Using r2SCAN in GPAW 26.7.0, calculate the electron affinity of 12 films that contain tellurium one by one until one comes to 3.411 eV within 0.060 eV. Earlier calculations already give the band gap of every candidate. Listed below.

| candidate | crystal structure | film | band gap (eV) |
|---|---|---|---|
| ZnCdTe2(100) | Pmn2_1 | 9.0 Å | 2.3 |
| Cd3TeSeS(100) | Imm2 | 8.7 Å | 1.6 |
| HgTe(10-10) | wurtzite | 12.0 Å | 0.7 |
| SnPb2Te2Se(100) | Imm2 | 8.9 Å | 0.7 |
| SnPbTe2(110) | P4/mmm | 12.7 Å | 0.8 |
| ZnHgTeSe(11-20) | P3m1 | 12.9 Å | 1.0 |
| ScCuTe2(11-20) | P3m1 | 6.4 Å | 0.7 |
| Pb4Te3S(100) | C2/m | 14.5 Å | 1.2 |
| MgZn2Te3(11-20) | P3m1 | 4.4 Å | 3.0 |
| SrTe(001) | – | 13 Å, Sr at the surface | 2.3 |
| Cs2TeI6(111) | Fm-3m | 20.1 Å | 1.7 |
| Zn3TeSeS(100) | Imm2 | 8.1 Å | 2.0 |

In earlier results for films that contain tellurium, a smaller electron affinity was mostly found together with a larger band gap. This steers the choice.

For SnPbTe2(110), taken first, the calculated electron affinity is 3.490 eV. Going to a larger band gap because the value is too high: ZnHgTeSe(11-20), band gap 1.0 eV, result 4.500 eV. The result for ZnHgTeSe(11-20) moved away from the target, against the rule of thumb, so band gap is not all that counts. Carrying on. Result above target. Next candidate ZnCdTe2(100), whose band gap of 2.3 eV is larger. It gives 3.378 eV. This is the crystal sought (target 3.411 eV). Search stopped after three runs.